# Biaxial strain in the plane normal to [111] as a means to set the band gap of KTaO3 (cubic perovskite)

This section finds the biaxial strain in the plane normal to [111] at which KTaO3 (cubic perovskite) has a band gap of 2.16 eV, within 0.01 eV. The runs use PBE in the unnamed plane-wave code. The calculations cover only the settings 0, +0.5, +1, +1.5 and +2.5 %.

At +1 %, the first run gives 2.09 eV. The result is too low, but one run cannot show which way to move. A second run at 0 % gives 2.16 eV. With this, the target is reached. Two runs were needed in total.